Locating a crystal with a set minimum direct gap among crystals that contain silicon

Which of 8 crystals that contain silicon has a minimum direct gap of 1.47 eV, within 0.09 eV? The minimum direct gap is calculated with MS-PBEl in VASP, one candidate at a time.

The table gives the mean nearest-neighbour distance of every candidate from earlier calculations.

| candidate | structure | mean nearest-neighbour distance (Å) |
|---|---|---|
| Si5Ge7 | Pm | 2.40 |
| AgSiBO4 | I-4 | 1.64 |
| Si2N2O | Cmc2_1 | 1.67 |
| TiSiO4 | I-4m2 | 1.81 |
| Si3Ge | R3m | 2.37 |
| Nb2Co2SiGe | P-4m2 | 2.43 |
| MgSiSe3 | R-3 | 2.50 |
| Si3Sn | R3m | 2.42 |

Among crystals that contain silicon, those with a larger mean nearest-neighbour distance have mostly had a smaller minimum direct gap in earlier results, and the search uses this. The first candidate is TiSiO4, with a minimum direct gap of 2.76 eV. Too high. Next is a crystal with a larger mean nearest-neighbour distance: Si3Ge, at 2.37 Å. It gives 1.62 eV. Drawing a straight line through the two most recent results points to a mean nearest-neighbour distance of roughly 2.44 Å. Among the candidates left, Nb2Co2SiGe lies closest, at 2.43 Å, and its calculation returned 1.40 eV. That is close enough to the target, and this crystal is the one looked for.